Our target is a uniaxial stress of -1.128 GPa for BaAl4 (I4/mmm), with a tolerance of 0.100 GPa. The quantity to vary is the strain along [001] under uniaxial stress. Calculations are done with r2SCAN in GPAW. The allowed settings are -1.5, -0.75, +0.75 and +1.5 %, and no others.

At +0.75 %, the calculation gives 0.714 GPa. The value so far is too high. We know that more stretching needs more tensile stress. This tells us which side to search. The next setting is -1.5 %, and it gives -1.468 GPa. The results at -1.5 % and +0.75 % bracket the target. The next run is at -0.75 %, between the two. This gives -0.740 GPa. Look at the neighbouring settings -1.5 % and -0.75 %. Their results bracket -1.128 GPa. Both miss the tolerance. The best available choice is -1.5 %, at -1.468 GPa. Interpolating linearly gives an estimate of about -1.15 %.